It was to be determined which of 14 crystals that contain oxygen has a band gap of 1.862 eV within 0.200 eV. Candidates were calculated one after the other using CP2K at the rev-vdW-DF2 level. Known values of the mean atomic mass for the candidates are listed as follows.

```json
[
  {"candidate": "CeZr3O8", "structure": "Amm2", "mean atomic mass (u)": 45},
  {"candidate": "SnPbO3", "structure": "cubic perovskite", "mean atomic mass (u)": 75},
  {"candidate": "In2O3", "structure": "R-3c", "mean atomic mass (u)": 56},
  {"candidate": "GeO2", "structure": "P6_422", "mean atomic mass (u)": 35},
  {"candidate": "MgH2O2", "structure": "P-3m1", "mean atomic mass (u)": 12},
  {"candidate": "TiO2", "structure": "I4_1/amd", "mean atomic mass (u)": 27},
  {"candidate": "Sr2TaInO6", "structure": "Fm-3m", "mean atomic mass (u)": 57},
  {"candidate": "Hf3PbO8", "structure": "Immm", "mean atomic mass (u)": 73},
  {"candidate": "CuSnO2", "structure": "P4mm", "mean atomic mass (u)": 54},
  {"candidate": "SiO2", "structure": "I4_1/amd", "mean atomic mass (u)": 20},
  {"candidate": "CuScO2", "structure": "P6_3/mmc", "mean atomic mass (u)": 35},
  {"candidate": "LiGaO2", "structure": "I4_1/amd", "mean atomic mass (u)": 27},
  {"candidate": "LiAlO2", "structure": "R-3m", "mean atomic mass (u)": 16},
  {"candidate": "CaSb2O6", "structure": "P-31m", "mean atomic mass (u)": 42}
]
```

In earlier results for crystals that contain oxygen, candidates with a higher mean atomic mass mostly showed a smaller band gap. The search is directed accordingly.

For LiGaO2, calculated first, the result was 2.989 eV.

Since the last result was too high, a candidate with a higher mean atomic mass was taken. For CaSb2O6 (42 u), 2.122 eV was obtained.

A linear estimate from the last two results placed the target at a mean atomic mass of about 46 u. The nearest candidate left was CeZr3O8 (45 u), which gave 1.938 eV.

This crystal is therefore the one that was sought, and the search is ended.